Among 10 crystals of space group Fm-3m, we look for one with a refractive index of 3.0, within 0.1, calculating the refractive index with PBEsol in VASP 6.6.1 for one candidate at a time.

The band gap of each candidate is known from earlier calculations and is listed below.

```
candidate  band gap (eV)
Cs2NaInF6          5.491
Sr2HfPbO6          2.595
LiSbF6             4.831
Rb2TaNbO6          1.693
ZrTiGe2O6          1.652
K2TaNbO6           1.766
Sr2HfGeO6          4.561
Rb2SnCl6           2.454
Cs2ZrI6            1.654
Na2TaNbO6          1.896
```

In earlier results for crystals of space group Fm-3m, candidates with a larger band gap mostly had a lower refractive index, so we let the band gap steer the search.

Calculating Sr2HfGeO6 first, we find a refractive index of 2.1.

The value lies below the target, so we move to K2TaNbO6, whose smaller band gap of 1.766 eV should help. It gives 2.4.

Since the value is too low, the next candidate should have a smaller band gap. We chose ZrTiGe2O6, with 1.652 eV, and found 3.0.

This is within the tolerance of the target value, so this crystal is the one we were looking for, found after three runs.